## Tuning the mean nearest-neighbour distance of LaPd3 (Cu3Au type) by biaxial strain in the (001) plane

Target: mean nearest-neighbour distance of LaPd3 (Cu3Au type) equal to 2.864 Å, within 0.005 Å. The biaxial strain in the (001) plane needed is found from r2SCAN calculations in the unnamed code. Only the settings -3.6, -2.4, -1.2 and 0 % are available for calculation.

A first run at 0 % gives 2.971 Å. The value so far is too high. Since stretching a crystal usually moves its atoms apart, the next setting was taken on the side this indicates: −1.2 %, which gave 2.935 Å. By a straight line through the two latest results, the target lies at about −3.6 %. The run at −3.6 %, nearest to it, gives 2.864 Å. The target of 2.864 Å is met at −3.6 % (2.864 Å). Total: three runs.

The runs described above are tabulated below in order of execution.

| strain (%) | mean nearest-neighbour distance (Å) |
|---|---|
| 0 | 2.971 |
| −1.2 | 2.935 |
| −3.6 | 2.864 |